### Biaxial strain in its plane needed for a given film height in Bi3SbTe4Se2 (single layer)

At what biaxial strain in its plane does the film height of Bi3SbTe4Se2 (single layer) come to 7.19 Å, within a tolerance of 0.01 Å? Calculations with PET-OMat-S in UPET are used to find out. Calculations for this entry are available only at -0.75, 0, +0.75 and +1.5 %.

Starting at 0 %, the calculation gives 7.33 Å. That is above the target, but one run alone does not reveal the direction to take. A second run at +1.5 % yields 7.19 Å. This meets the target of 7.19 Å within the tolerance, and the search is complete.